**Setting the in-plane stress of Hf5TaN6 (Amm2) by varying the biaxial strain in the (001) plane**

The question is which biaxial strain in the (001) plane gives Hf5TaN6 (Amm2) an in-plane stress of 9.26 GPa, with a tolerance of 1.00 GPa. PBE calculations in VASP settle it. The choice is limited to -1.6, -0.8, +0.8 and +1.6 %, since calculations are possible at these settings and at no others.

Starting at +0.8 %, the result is 4.64 GPa.
It is known that more stretching needs more tensile stress. Because the current value is too low, the next run used +1.6 % and obtained 8.94 GPa.
Since the result is within the tolerance, the search ends.